Which of 9 crystals that contain zinc has a band gap of 1.287 eV, to within 0.100 eV? To answer this, the band gap is calculated for one candidate at a time, with r2SCAN in VASP. The table below lists the formation energy of each candidate, taken from earlier calculations.

```
candidate         formation energy (eV/atom)
ZnSn4S5 (I4/mmm)                      -0.458
ZnCd3O4 (P-43m)                       -1.277
Mg4Zn3O7 (C2/m)                       -2.409
Zn3BN3 (P4/mmm)                       -0.158
ZnSnS2 (P4/mmm)                       -0.407
ZnCdSnO4 (Pmma)                       -1.638
MgZn3Cl8 (Immm)                       -1.485
BaZnSO (Cmcm)                         -2.075
Zn4SiGeO8 (P3m1)                      -1.906
```

Among crystals that contain zinc, a higher formation energy has mostly gone together with a smaller band gap in earlier results, and this is used to choose among the candidates.

Starting with BaZnSO, we obtain a band gap of 2.695 eV. As the result lies above the target, the next choice is ZnCd3O4, with a higher formation energy of -1.277 eV/atom. It gives 0.183 eV. Assuming a straight line through the last two results gives an estimated formation energy of -1.628 eV/atom. Of the candidates still open, ZnCdSnO4, with -1.638 eV/atom, is closest. It gives 1.064 eV. The last two results, taken on a straight line, point to a formation energy of about -1.729 eV/atom. We therefore take Zn4SiGeO8, whose formation energy of -1.906 eV/atom is nearest, and obtain 2.580 eV. The search ends here without a match. Judging by the results so far and the rule that guided the search, the crystal sought should have a formation energy between -1.906 eV/atom and -1.638 eV/atom, yet none of the candidates still untried falls in that range. The closest result was that of ZnCdSnO4, at 1.064 eV.